We determine the pressure at which the lattice parameter c of ScNbFe4 (P-6m2) reaches 7.7753 Å to within 0.0080 Å, using PET-OMat-S calculations in UPET 0.3.1. No settings other than 0, 2.5, 5 and 7.5 GPa were included in the calculations.

The first calculation, at 0 GPa, gives 7.9400 Å. The present value is too high. Because pressure usually shortens the lattice parameters, the appropriate next setting is 5 GPa, and this yields 7.8224 Å. From a linear estimate through the last two points, the target should lie at roughly 7.0 GPa. At 7.5 GPa, the closest available setting, we obtain 7.7788 Å. As this matches 7.7753 Å within the tolerance, the procedure is complete after three runs.